**Films that contain selenium: search for a given ionisation energy**

To find which of 13 films that contain selenium reaches an ionisation energy of 5.097 eV within 0.050 eV, we ran PBEsol calculations in GPAW, one candidate at a time.

Values of mean nearest-neighbour distance for all candidates were available from earlier calculations:

| candidate | crystal structure | film | mean nearest-neighbour distance (Å) |
|---|---|---|---|
| Zn2CdSeS2(100) | I-4m2 | 4.0 Å | 2.3073 |
| Rb2Se3(110) | Cmc2_1 | 12.5 Å | 2.7837 |
| GaCuSe2(110) | I-42d | 9.9 Å | 2.3708 |
| SnSeS(110) | Imma | 8.0 Å | 2.5559 |
| GeSe(11-20) | R3m | 7.8 Å | 2.5716 |
| Zn2SeS(010) | Cm | 5.8 Å | 2.3074 |
| Nb2SeCO2(100) | P2_1 | 10.9 Å | 2.0179 |
| Ga2Se3(0001) | P6_122 | 6.4 Å | 2.3959 |
| Ca2TeSe(11-20) | R3m | 7.1 Å | 2.8105 |
| InTlSe2(101) | I4/mcm | 10.4 Å | 2.6923 |
| RbBSe3(001) | P2_1/c | 11.9 Å | 2.3074 |
| GePbSeS(100) | Pmn2_1 | 4.0 Å | 2.6399 |
| Cd3Te2Se(100) | I-4m2 | 6.7 Å | 2.6828 |

For films that contain selenium, earlier results indicated that the ionisation energy is mostly lower where the mean nearest-neighbour distance is larger. The choice was guided by this.

We started with GePbSeS(100), which gave 4.764 eV. Too low. The next candidate, SnSeS(110), had a smaller mean nearest-neighbour distance of 2.5559 Å and came out at 5.811 eV. From a linear estimate through the last two results, the target lay near a mean nearest-neighbour distance of 2.6132 Å. Of the candidates left, GeSe(11-20) came closest with 2.5716 Å. It gave 4.837 eV. No crystal was found. The rule used for the search, together with the results up to that point, placed the required mean nearest-neighbour distance between 2.5559 Å and 2.5716 Å. None of the remaining candidates had a value there. Of the crystals computed, GeSe(11-20) came closest, with 4.837 eV.